The lattice parameter c of MgAlInO4 (R3m) is to be brought to 24.962 Å, within 0.010 Å, by choosing the pressure. Each run is a PBEsol calculation in Quantum ESPRESSO. We may carry out runs at 0, 2, 4 and 6 GPa and at no intermediate or additional settings.

Starting at 0 GPa, the calculation gives 25.155 Å. The value so far is too high. Since pressure usually shortens the lattice parameters, the next setting to try is 2 GPa, which gives 25.053 Å. A linear estimate from the last two runs puts the target near 3.8 GPa. We take the closest setting, 4 GPa, and obtain 24.956 Å. That is close enough to the target, so we stop here.